One candidate at a time, the transverse speed of sound of 10 crystals of three elements is calculated with PET-OMat-S in UPET 0.3.1 until one comes to 3.143 km/s within 0.100 km/s. Earlier calculations give the following mean nearest-neighbour distance for each candidate.

```
candidate          mean nearest-neighbour distance (Å)
GdFe2Ge2 (I4/mmm)                                 2.51
MnNiPd2 (Pmm2)                                    2.62
Nb6SiPb (Pm-3)                                    2.62
GdInN2 (R-3m)                                     2.42
NbZn2Fe (P4/mmm)                                  2.66
TiAl10W (P312)                                    2.77
Li4GaH4 (I4/m)                                    1.97
Sc5Al2N7 (C2/m)                                   2.16
Si4PbC5 (P3m1)                                    1.92
Fe3NiB2 (Cmcm)                                    2.13
```

The choice is guided by earlier results for crystals of three elements: where the mean nearest-neighbour distance is larger, the transverse speed of sound is mostly lower.

First comes GdFe2Ge2. Its transverse speed of sound is 2.502 km/s. The result falls short, so a smaller mean nearest-neighbour distance is tried: GdInN2, at 2.42 Å, gives 2.699 km/s. Drawing a straight line through the last two points gives a mean nearest-neighbour distance of roughly 2.22 Å. Nearest among the rest is Sc5Al2N7 (2.16 Å), yielding 5.884 km/s. Search closed without a match. On the results so far and the rule guiding the search, the wanted crystal should have a mean nearest-neighbour distance between 2.16 Å and 2.42 Å, but none of the untried candidates falls within that range. The nearest result was that of GdInN2, at 2.699 km/s.